Among 10 nitrogen-doped crystals, a crystal with a gap between filled and empty levels of 2.19 eV ± 0.10 eV is sought. Candidates are calculated one after another using the unnamed plane-wave code at the HSE06 level.

Earlier calculations provide the distance to the site's neighbours for every candidate, as shown below.

| candidate | crystal structure | defect | mean distance to neighbours (Å) |
|---|---|---|---|
| AuO | P2_1/c | N-doped, cell of 32 atoms | 1.9613 |
| Cu2GeSe2S | Cmc2_1 | N-doped, cell of 36 atoms | 1.9562 |
| KNbO3 | Amm2 | N-doped, cell of 40 atoms | 2.0466 |
| SrRuTeO6 | P312 | N-doped, cell of 27 atoms | 1.9121 |
| CrIn2TeO8 | Cmmm | N-doped, cell of 24 atoms | 1.6509 |
| Ge | P6_3/mmc | N-doped, cell of 48 atoms | 2.1144 |
| ZnSnP2 | I-42d | N-doped, cell of 32 atoms | 2.1374 |
| Na3InP2O8 | C2/m | N-doped, cell of 42 atoms | 1.6469 |
| HgS | zinc blende | N-doped, cell of 32 atoms | 2.1827 |
| MgVO3 | Cmcm | N-doped, cell of 40 atoms | 1.5663 |

For nitrogen-doped crystals, earlier results indicate that the gap between filled and empty levels is mostly smaller where the distance to the site's neighbours is larger. The candidates are chosen on this basis.

A first calculation for N-doped ZnSnP2 gave a gap between filled and empty levels of 1.16 eV. Being below the target, the result points to a smaller distance to the site's neighbours. For N-doped Cu2GeSe2S (distance to the site's neighbours 1.9562 Å), the calculation gave 0.00 eV. This step, with N-doped Cu2GeSe2S, went the wrong way despite the rule of thumb, and the distance to the site's neighbours alone clearly does not settle the matter. The search is continued. As the last result is too low, N-doped MgVO3, with a smaller distance to the site's neighbours (1.5663 Å), was calculated next and gave 3.18 eV. A straight line through the last two results put the target at a distance to the site's neighbours of about 1.6877 Å. Of the remaining candidates, N-doped CrIn2TeO8 came nearest (1.6509 Å) and gave 2.23 eV. With this result inside the tolerance, the search among the crystals was concluded after four runs.